The aim is to find the biaxial strain in the (001) plane that gives La2NCl3 (Ibam) a volume per atom of 24.34 Å³, to within 0.03 Å³. Runs with PET-MAD-S 1.6 in UPET settle the question. Runs are available only at the following settings: -0.5, 0, +0.5 and +1 %.

Starting at 0 %, the calculation gives 24.51 Å³. Going to -0.5 % is the natural next step, because the value is too high and stretching a crystal usually gives it more volume. The run at -0.5 % gives 24.33 Å³. This is close enough to 24.34 Å³, so no further runs are needed.